At which pressure does the lattice parameter c of Mg (hcp) reach 5.1582 Å, within 0.0100 Å? I answer this with r2SCAN calculations in GPAW. The settings I can compute are limited to 0, 1.5, 3 and 6 GPa.

My first run is at 3 GPa. It gives 5.0395 Å. So far the result is too low. Because pressure usually shortens the lattice parameters, the next run used 0 GPa. It gives 5.1538 Å. That is within the tolerance, so the search ends here.